Task: find the biaxial strain in the (0001) plane that gave Si2Ge3Sn (P3m1) a volume per atom of 24.77 Å³, to within 0.02 Å³. The calculations were done with GFN1-xTB in tblite 0.8.0. Calculations were limited to the settings -0.5, 0, +0.5 and +1 %.

We began at +1 % and obtained 24.93 Å³. At this stage the value was too high. It is known that stretching a crystal usually gives it more volume. The search therefore continued with 0 %, and the result was 24.60 Å³. According to a straight line through the two latest points, the target lay near +0.52 %. A run at +0.5 %, as close to this as possible, gave 24.77 Å³. With the result inside the tolerance around the target of 24.77 Å³, the search finished after three runs.